Finding the strain along [010] under uniaxial stress that gives ZrTiO4 (Cmmm) a chosen density

Using PBEsol in VASP, we search for the strain along [010] under uniaxial stress at which the density of ZrTiO4 (Cmmm) comes to 4.842 g/cm³, allowing a deviation of 0.004 g/cm³. Our calculations admit no settings other than 0, +0.75, +1.5 and +2.25 %.

The search opens with a run at 0 %. It yields 4.873 g/cm³.

The value so far is too high. Since stretching a crystal usually lowers its density, the next run moves to +1.5 %, which gives 4.815 g/cm³.

From a linear estimate through the last two points, the target lies at about +0.80 %. At +0.75 %, the closest available setting, the calculation gives 4.844 g/cm³.

This meets the target 4.842 g/cm³ within the tolerance and ends the search after three runs.